Calculations with PBEsol, performed in GPAW 26.7.0, are used to locate the pressure at which HfTi2NbO8 (Pmmm) has a mean nearest-neighbour distance of 1.976 Å, within 0.002 Å. Within this study, a crystal can be computed at 0, 4, 8 and 16 GPa only.

The first run, at 0 GPa, gives 1.988 Å. It is well established that pressure usually brings the atoms closer together. As the current result was too high, the setting 4 GPa was the sensible next choice, and it returned 1.975 Å.

The value is acceptably close to 1.976 Å, and no further runs are required. An interpolation between the calculated points places the exact value of 1.976 Å near 3.69 GPa.